# Screening crystals of space group P3m1 that contain selenium by elastic constant C11

We screen 14 crystals of space group P3m1 that contain selenium for an elastic constant C11 of 87.85 GPa, with a tolerance of 2.00 GPa. Each calculation uses rVV10 in the unnamed plane-wave code and treats a single candidate. For each candidate, the mean nearest-neighbour distance is known from previous calculations. These values are shown below.

| candidate | mean nearest-neighbour distance (Å) |
|---|---|
| Zr4Te7Se | 2.918 |
| Ga4TeSeS2 | 2.479 |
| In4TeSeS2 | 2.689 |
| V2TeSe2S | 2.511 |
| Bi5SbTe3Se3 | 3.069 |
| Bi5AsTe3Se3 | 3.038 |
| Pt2TeSe2S | 2.579 |
| W4Te7Se | 2.738 |
| Hf2Te3Se | 2.866 |
| Zr2Te3Se | 2.882 |
| Bi5PTe3Se3 | 3.020 |
| ZrTiSe2S2 | 2.564 |
| HfSnSe2S2 | 2.649 |
| Al4TeSeS2 | 2.469 |

Previous results on crystals of space group P3m1 that contain selenium indicate that the elastic constant C11 is mostly lower where the mean nearest-neighbour distance is larger. The search relies on this trend.

We start with Zr4Te7Se, which gives 79.34 GPa.

This falls short of the target. The next candidate has a smaller mean nearest-neighbour distance. We choose Hf2Te3Se, with 2.866 Å, which yields 88.78 GPa.

It matches 87.85 GPa within the tolerance. The search ends after two runs.